For Pb2SeS (P4/mmm), the lattice parameter a should be 4.2337 Å, within 0.0050 Å. Which pressure gives this? r2SCAN calculations in VASP are used to find out. The choice of setting is limited to 0, 1, 2, 3 and 4 GPa.

First run: 0 GPa. Result: 4.3011 Å. The value so far is too high. We know that pressure usually shortens the lattice parameters. So the next setting is 1 GPa. It gives 4.2759 Å.

Draw a straight line through the last two results. It meets the target near 2.7 GPa. So the next run is at 3 GPa, which gives 4.2305 Å. The value lies within the tolerance, so we stop.